We look for the biaxial strain in the (0001) plane at which Hf2MoN3 (P-3m1) has a volume per atom of 11.18 Å³, within 0.02 Å³, using r2SCAN calculations in VASP 6.6.1. Calculations are available only at the following settings: -1.2, 0, +1.2 and +2.4 %.

The first run, at 0 %, gives 11.08 Å³.

So far the result is too low. It is known that stretching a crystal usually gives it more volume. The search therefore continues with +2.4 % and obtains 11.32 Å³.

The last two runs, joined by a straight line, point to about +1.0 %. The run at +1.2 %, the nearest setting, gives 11.19 Å³.

This lies within the tolerance of the target, so the search ends after three runs.